Which of 10 crystals of space group R3m that contain sulfur has a maximum zone-centre phonon frequency without LO shift of 316.83 cm⁻¹, within 5.00 cm⁻¹? We calculate the maximum zone-centre phonon frequency without LO shift with LDA in CP2K 2026.2, one candidate at a time. Before we start, it helps to look at the mean nearest-neighbour distance of each candidate, which is known from earlier calculations.

```
candidate    mean nearest-neighbour distance (Å)
BiSb3S6                                    2.714
InS                                        2.504
ZnCdSeS                                    2.421
GaInS2                                     2.414
Cd2TeS                                     2.584
SnPbTeS                                    2.949
Bi2Sb2Te3S3                                2.900
Ga4TeSe2S                                  2.437
BiPTe2S                                    2.795
Bi2Te2S                                    2.957
```

When we look at earlier results for crystals of space group R3m that contain sulfur, a larger mean nearest-neighbour distance tends to go with a lower maximum zone-centre phonon frequency without LO shift. That gives us a sensible way to choose.

1. Starting with Bi2Sb2Te3S3, we get a maximum zone-centre phonon frequency without LO shift of 239.76 cm⁻¹.
2. Since the value falls short, we look for a smaller mean nearest-neighbour distance. Cd2TeS has 2.584 Å, and its result is 266.17 cm⁻¹.
3. The result is below the target. Following the rule of thumb, we move to a smaller mean nearest-neighbour distance and choose GaInS2 (2.414 Å), which gives 332.87 cm⁻¹.
4. If the mean nearest-neighbour distance and the result were linked by a straight line, the target would sit at about 2.455 Å. We choose Ga4TeSe2S, whose mean nearest-neighbour distance of 2.437 Å is closest, and get 318.04 cm⁻¹.

This lies within the tolerance, so the search ends with this crystal.